**The density of ZnO (zinc blende) as a function of pressure, and where it hits the target**

Target: a density of 6.083 g/cm³ for ZnO (zinc blende), with a tolerance of 0.010 g/cm³. The setting to vary is the pressure, and the calculations use PET-MAD-S 1.6+D3(BJ) in UPET. Only the settings 0, 2, 4 and 8 GPa are available, so the search is limited to these values.

First setting: 0 GPa. Result: 5.789 g/cm³.

The current value is too low. From physics, pressure raises the density. That points us to 2 GPa, and the run gives 5.865 g/cm³.

A linear estimate based on the last two runs gives 7.7 GPa. Next is 8 GPa, the closest available setting, with a result of 6.079 g/cm³.

The result matches the target within the tolerance, so we stop here.